Search over biaxial strain in the (0001) plane for a chosen effective hole mass of GaSe (P6_3/mmc)

The aim was to find the biaxial strain in the (0001) plane at which the effective hole mass of GaSe (P6_3/mmc) reached 0.28 mₑ, within 0.01 mₑ. Calculations with PBE+D3(BJ) in GPAW were used. Runs were possible only at -2.4, -1.2, 0, +1.2 and +2.4 %.

The first run, at 0 %, gave 0.21 mₑ.

The value was below the target. With a single run the direction was unknown, so a second run followed at +2.4 %, giving 0.11 mₑ.

The last two results, joined by a straight line, pointed to about −1.7 %. The nearest setting was −1.2 %, which gave 0.25 mₑ.

A straight line through the two latest runs gave about −2.0 % for the target, so the next run was at −2.4 %, the closest available. It gave 0.28 mₑ.

The search stopped at −2.4 %, where the result of 0.28 mₑ met the target.